Finding a crystal with a given mean nearest-neighbour distance among crystals that contain hafnium

The search covers 12 crystals that contain hafnium, with the goal of a mean nearest-neighbour distance of 2.834 Å within 0.030 Å. One candidate at a time is calculated with PET-OMat-S, run in UPET 0.3.1.

Each candidate's mean atomic mass, which is already available, is given in the table below.

\begin{tabular}{lrr}
\hline
candidate & structure & mean atomic mass (u) \\
\hline
HfW2 & cubic Laves & 182.1 \\
HfVRuN3 & I4mm & 62.1 \\
Hf3C2N & I4/mmm & 95.6 \\
Hf5Se4 & I4/m & 134.3 \\
Hf4Nb2C3N3 & Pm & 81.5 \\
SrHfZn6Ge3 & P-6 & 79.7 \\
Hf3Nb3CN5 & P4mm & 74.7 \\
HfSiS4 & I4\_1/amd & 55.8 \\
HfSiSn2O8 & I-4 & 47.7 \\
HfCo2Pt2 & I4/mmm & 137.3 \\
HfMoSi & Pnma & 100.8 \\
HfGaCo & P-62m & 102.4 \\
\hline
\end{tabular}

In earlier results for crystals that contain hafnium, candidates with a higher mean atomic mass have mostly had a larger mean nearest-neighbour distance. This is used here to narrow the choice.

1. The first candidate is HfGaCo, and its mean nearest-neighbour distance comes out as 2.569 Å.
2. As the result falls short of the target, we turn to a crystal with a higher mean atomic mass, namely HfCo2Pt2 (137.3 u), which yields 2.574 Å.
3. The result lies below the target, so the next choice is HfW2, with a higher mean atomic mass of 182.1 u. This gives 2.848 Å.

That value is close enough to the target of 2.834 Å, so this crystal is the one sought.